### Thickness of a film with (10-10) faces and the ionisation energy of InAs (wurtzite)

Problem: determine the thickness of a film with (10-10) faces that gives InAs (wurtzite) an ionisation energy of 4.885 eV ± 0.008 eV. Method: PBEsol, as run in VASP 6.6.1. The admissible settings are 3.7, 7.5, 11.2 and 14.9 Å, and no values between them are computed.

A first calculation at 7.5 Å gives 4.931 eV.

With the value above the target and no trend yet known, the next run is at 11.2 Å. It yields 4.884 eV.

This meets the target of 4.885 eV within the tolerance. The search is complete.